I look for a density of 4.2 g/cm³, within 0.1 g/cm³, among 14 crystals that contain copper. Each candidate is calculated separately with LDA in CP2K.

Each candidate with its known mean atomic mass:

```
candidate	structure	mean atomic mass (u)
Zn2GaCuSe4	R3m	72.49
CuCl	wurtzite	49.50
Al2Cu	C2/m	39.17
Al3Cu	Cmmm	36.12
AlCuSnO4	Imma	39.03
KCuH3	cubic perovskite	21.13
Cu2IBr3	P-6m2	82.28
NiCu	CsCl type	61.12
ScIn3Cu4O8	C2/m	48.22
MgCu2SiSe4	I-42m	61.92
CuS	wurtzite	47.80
InCuSnO4	Imma	51.58
AlGaCu	Fmmm	53.42
Al2CuSnS5	P3m1	44.06
```

Previous results for crystals that contain copper link mean atomic mass and density. Those with a higher mean atomic mass mostly have a higher density, and I choose on that basis.

1. Al2Cu comes first. It gives 4.7 g/cm³.
2. The result is above the target, so the next pick has a lower mean atomic mass. That is AlCuSnO4, with 39.03 u, and it gives 6.0 g/cm³.
3. The result for AlCuSnO4 moved away from the target, against the rule of thumb. So the mean atomic mass is not all that counts. I continue. Because the last result is too high, the next choice is KCuH3, a crystal with a lower mean atomic mass (21.13 u). It gives 3.7 g/cm³.
4. That is below the target. Next is Al3Cu, with a higher mean atomic mass of 36.12 u. Result: 4.2 g/cm³.

So this is the one, and I stop here.